This search looks for a density of 2.353 g/cm³, within 0.100 g/cm³, among 9 crystals of space group C2/c. Each candidate is calculated in turn, using r2SCAN+D3(BJ) in the unnamed code.

The table lists the mean atomic mass of each candidate. These values are already known.

| candidate | mean atomic mass (u) |
|---|---|
| CBr4 | 66.3 |
| SiF4 | 20.8 |
| BaSe2 | 98.4 |
| Na2Al3AgO6 | 27.6 |
| Ta2S5 | 74.6 |
| CI4 | 103.9 |
| CF4 | 17.6 |
| GeF4 | 29.7 |
| HgO | 108.3 |

For crystals of space group C2/c, earlier results link the two properties. Those with a higher mean atomic mass mostly have a higher density. The next candidate is chosen on this basis. We start with GeF4. It gives 3.541 g/cm³. This is too high. So a crystal with a lower mean atomic mass is next: CF4, with 17.6 u. It gives 2.312 g/cm³. The search is complete. This is the crystal it was looking for.